We want the share of Zn replaced by Mg that brings the lattice parameter c of ZnO (wurtzite) to 5.256 Å. A deviation of up to 0.008 Å is accepted. The runs use optB88-vdW, in SIESTA 5.4.2. We can only run the calculations at 0, 16.7, 50, 83.3 and 100 %.

Run one, at 0 %, returns 5.281 Å.
The first setting was the outermost one available. Its value was too high. So the remaining choices all lie on one side. We try 50 % next and obtain 5.219 Å.
From the last two runs, a linear estimate gives roughly 20 %. The closest setting we can use is 16.7 %. There the value is 5.260 Å.
That lies within the tolerance. The search is complete after three runs.